Target: a minimum optical phonon frequency of 113.53 cm⁻¹, within 3.00 cm⁻¹. Candidates: 12 crystals of space group I-4m2. Method: SevenNet-0 in SevenNet 0.13.0, one candidate at a time.

For each candidate, the bulk modulus is known from earlier calculations. The table shows these values.

| candidate | bulk modulus (GPa) |
|---|---|
| Zn3Te2Se | 46.3 |
| Zn3Se2S | 62.4 |
| BaNbMnP2 | 68.1 |
| Si2Ge3Sn | 57.5 |
| LaMnCoSi2 | 102.3 |
| Ti2SiGeO8 | 227.5 |
| ZrNiRuSi2 | 171.3 |
| HfNiIrSi2 | 202.9 |
| Zn4CuO5 | 130.9 |
| ZrCoRuSi2 | 179.0 |
| InAu2Pd | 128.1 |
| In5As2P3 | 52.5 |

For crystals of space group I-4m2, earlier results link the two properties. Those with a higher bulk modulus mostly have a higher minimum optical phonon frequency. The next candidate is chosen on this basis.

First we calculate BaNbMnP2. The minimum optical phonon frequency is 68.45 cm⁻¹. This falls short. The next candidate, ZrCoRuSi2, has a higher bulk modulus of 179.0 GPa. Its result is 122.85 cm⁻¹. Linear estimate: a bulk modulus of about 160.0 GPa. Nearest remaining candidate: ZrNiRuSi2 (171.3 GPa). Result: 114.63 cm⁻¹. This is the one that was looked for. The search stops after three runs.